Searching crystals of space group Cm for a specified minimum optical phonon frequency

Which of 12 crystals of space group Cm has a minimum optical phonon frequency of 39 cm⁻¹, within 3 cm⁻¹, is determined by calculating the minimum optical phonon frequency of one candidate at a time with SevenNet-l3i5 in SevenNet.

The table below lists the bulk modulus of each candidate, taken from earlier calculations.

```
candidate   bulk modulus (GPa)
ScAlIn2N4               138.83
AlB5P6                  166.32
TaNb2P2C                224.76
SiGe3Sn2                 57.82
RuTeS                    82.41
ZrSi5Ge6                 65.87
In5SbAs4                 44.73
Zn3CdO4                 119.35
Ga7SbAs2P4               64.16
NaLiY2Te4                23.45
Co5NiRu                 206.99
Al2GaBAs4                65.09
```

Earlier results show that for crystals of space group Cm the minimum optical phonon frequency is mostly higher when the bulk modulus is higher. The choice of candidates follows this trend. The first candidate is RuTeS, with a calculated minimum optical phonon frequency of 44 cm⁻¹. As the result lies above the target, ZrSi5Ge6 is chosen next for its lower bulk modulus of 65.87 GPa. It yields 60 cm⁻¹. The value for ZrSi5Ge6 runs counter to the rule of thumb and moves away from the target. Factors other than the bulk modulus evidently contribute, and further candidates are examined. Since the value exceeds the target, the search moves to a lower bulk modulus and takes NaLiY2Te4 (23.45 GPa). Its result is 38 cm⁻¹. This meets the target within the tolerance, and the crystal sought is thus identified.